For GeSn2Te3 (P-3m1), I searched for the biaxial strain in the (10-10) plane that gives a mean nearest-neighbour distance of 3.0503 Å within 0.0010 Å, using calculations with PBEsol in GPAW 26.7.0. The settings available to me were -0.8, 0, +0.8 and +1.6 %, and no others.

The first calculation was at +0.8 %, and the result was 3.0545 Å. The value so far was too high. Since stretching a crystal usually moves its atoms apart, I moved to 0 %, which gave 3.0506 Å. Because this result is within the tolerance of the target, I did not need any further runs.